## Screening crystals that contain aluminium by longitudinal speed of sound

Using SevenNet-0+D3(BJ) in SevenNet 0.13.0, we calculate the longitudinal speed of sound of 13 crystals that contain aluminium one at a time until one comes to 4.528 km/s, within 0.100 km/s.

For every candidate we already know the mean atomic mass, given in the following table.

<table>
<tr><th>candidate</th><th>structure</th><th>mean atomic mass (u)</th></tr>
<tr><td>Al2GaInSe6</td><td>R3</td><td>71</td></tr>
<tr><td>AlInCdO4</td><td>R3m</td><td>45</td></tr>
<tr><td>AlGa3Sb2As2</td><td>P3m1</td><td>79</td></tr>
<tr><td>AlIn2AsN2</td><td>Cm</td><td>60</td></tr>
<tr><td>AlIn6As6P</td><td>Cm</td><td>85</td></tr>
<tr><td>La2AlGaO6</td><td>R-3</td><td>47</td></tr>
<tr><td>AlGa2InSbAs3</td><td>R3m</td><td>78</td></tr>
<tr><td>LuAl2GaO6</td><td>C2/m</td><td>39</td></tr>
<tr><td>Al3GaB2P6</td><td>Pm</td><td>30</td></tr>
<tr><td>ScAlGaN3</td><td>Cc</td><td>31</td></tr>
<tr><td>YAlO3</td><td>Imma</td><td>33</td></tr>
<tr><td>Na3AlSiSe</td><td>Ima2</td><td>34</td></tr>
<tr><td>Sc2AlGaO6</td><td>Cm</td><td>28</td></tr>
</table>

Earlier results for crystals that contain aluminium show that those with a higher mean atomic mass mostly have a lower longitudinal speed of sound, and we use this to guide the choice. Starting with AlGa2InSbAs3, we get 3.922 km/s. The result is below the target, so we pick a crystal with a lower mean atomic mass. Al2GaInSe6, at 71 u, gives 4.377 km/s. To bring the result up, we choose AlIn2AsN2, whose mean atomic mass is lower at 60 u. The calculation gives 4.531 km/s. This crystal meets the target of 4.528 km/s within the tolerance, which ends the search after three runs.